Which strain along [010] under uniaxial stress gives KNaTiO3 (C2/c) a density of 3.12 g/cm³, within 0.01 g/cm³? Runs with PET-OMAD-S in UPET 0.3.1 are used to find it. Runs are available only at -3, -1.5, 0, +1.5 and +3 %.

The first run, at -1.5 %, gives 3.10 g/cm³. So far the result is too low. Because stretching a crystal usually lowers its density, the search moved to -3 %. That run gave 3.12 g/cm³. The search finished after two runs. The last result is within the tolerance.